The pressure at which Ta3VO10 (Pm) reaches a target minimum direct gap

Runs with GLLB-SC in GPAW are used to find the pressure at which Ta3VO10 (Pm) has a minimum direct gap of 3.06 eV, to within 0.02 eV. Each structure had first been relaxed with r2SCAN. Calculations are available only at the following settings: 0, 5, 10, 15 and 20 GPa.

At 0 GPa, the first run yields 2.99 eV. The first run was made at a setting at one end of the range, and its value was too low, so only settings on one side remain. The next run therefore uses 5 GPa, which gives 3.06 eV. The result agrees with the target of 3.06 eV within the tolerance, so the search stops here.